Screening crystals that contain hydrogen for a target maximum zone-centre phonon frequency without LO shift

This search looks among 10 crystals that contain hydrogen for one whose maximum zone-centre phonon frequency without LO shift is 434.48 cm⁻¹ within 80.00 cm⁻¹, calculating candidates one by one with PBE in VASP 6.6.1.

Values of the mean nearest-neighbour distance from earlier calculations are available for all candidates and appear in the table that follows.

| candidate | structure | mean nearest-neighbour distance (Å) |
|---|---|---|
| CdHSCl | P6_3mc | 2.040 |
| CsRbH2 | R-3m | 3.094 |
| SrMgH4 | Cmc2_1 | 2.009 |
| Ca2OsH6 | Fm-3m | 1.912 |
| YHF2 | P4/mmm | 2.159 |
| Sr2PH | P4/mmm | 2.684 |
| Cs3HBr2 | P-6m2 | 3.539 |
| Sr2H3I | P-3m1 | 2.675 |
| Li4H3BrO3 | P2_1/m | 1.475 |
| AlH3 | R-3c | 1.723 |

The choice of candidates was guided by earlier results for crystals that contain hydrogen, in which a larger mean nearest-neighbour distance mostly came with a lower maximum zone-centre phonon frequency without LO shift. We begin with Ca2OsH6, which gives 1928.19 cm⁻¹. This is too high, so a crystal with a larger mean nearest-neighbour distance comes next: Sr2PH, whose mean nearest-neighbour distance is 2.684 Å. It gives 832.39 cm⁻¹. From the last two results, a linear estimate suggests a mean nearest-neighbour distance of about 2.964 Å. Among the remaining crystals, CsRbH2 (3.094 Å) lies nearest and gives 688.00 cm⁻¹. Since the result lies above the target, we turn to a crystal with a larger mean nearest-neighbour distance, namely Cs3HBr2 (3.539 Å), which yields 488.77 cm⁻¹. Since this result lies within the tolerance, the crystal is the one sought, and no further candidates were needed.